Finding the right biaxial strain in the (001) plane for a chosen strain normal to the plane in In5Au3Sn3Sb (Amm2)

The goal is a strain normal to the plane of 2.11 % for In5Au3Sn3Sb (Amm2), give or take 0.20 %. The question is what biaxial strain in the (001) plane gets there. We use MACE-MPA-0 calculations in MACE 0.3.16 to find out. Runs were possible at a fixed set of settings only. These were -1.5, -0.75, +0.75 and +1.5 %.

At +0.75 %, the calculation gives -0.97 %.
The search tries -0.75 % next and gets 1.04 %. The reason for this choice is simple. The value was too low, and a crystal that is stretched in a plane usually gets thinner across it.
Fitting a straight line to the last two runs gives about -1.55 %. So the next run is at -1.5 %. It gives 2.12 %.
The target is reached, and the search ends after three runs.